# Setting the mean nearest-neighbour distance of Sc3AlIn2N6 (C2/m) through the choice of biaxial strain in the (001) plane

At which biaxial strain in the (001) plane does the mean nearest-neighbour distance of Sc3AlIn2N6 (C2/m) come to 2.219 Å, within 0.003 Å? This is determined with PBE in Quantum ESPRESSO 7.5. The accessible settings are limited to -1.5, 0, +1.5 and +3 %.

A first run at 0 % gives 2.187 Å.

The current value is too low, and stretching a crystal usually moves its atoms apart. Accordingly, +1.5 % is tried next and yields 2.207 Å.

A straight line through the last two runs reaches the target at about +2.4 %. The nearest available setting, +3 %, gives 2.219 Å.

At +3 %, the result of 2.219 Å meets the target. The search took three runs.